Runs with PBE+D3 in CP2K 2026.2 determine at which strain along [001] under uniaxial stress the transverse strain of CdS (zinc blende) comes to 0.87 %, within 0.09 %. The available settings are limited to -2, -1, +1 and +2 %.

At -1 % the result is 0.43 %.

The value so far is too low. Since a crystal that is stretched in one direction usually shrinks across it, the next run uses -2 %, which gives 0.86 %. This is within the tolerance. The search is complete after two runs.